This page records a search for the pressure that brings the volume per atom of GaSe (P6_3/mmc) to 23.75 Å³ (tolerance 0.05 Å³), using PBE+D3(BJ) as implemented in VASP 6.6.1. Results can be obtained at 0, 0.5, 1 and 1.5 GPa, but not at intermediate or further settings.

The search begins at 1.5 GPa, where the result is 23.48 Å³. The result up to this point is too low. Given that pressure lowers the volume per atom, the setting 0.5 GPa is taken next, and it gives 24.12 Å³. From a linear estimate based on the last two runs, about 1.08 GPa is expected to give the target. The calculation is therefore run at 1 GPa and returns 23.78 Å³. The result is within the tolerance, so no further runs are needed. The search required three runs in total.